This section determines the pressure for which BP (zinc blende) has a mean nearest-neighbour distance of 1.9464 Å, with a tolerance of 0.0030 Å. The calculations were done with VASP at the PBE+rVV10L level. Permitted settings for the runs: 0, 5, 10 and 20 GPa.

Run 1 at 0 GPa gives 1.9655 Å. The last value is too high. Because pressure usually brings the atoms closer together, the search moves to 5 GPa. The result there is 1.9467 Å. This is within the tolerance, and the search ends.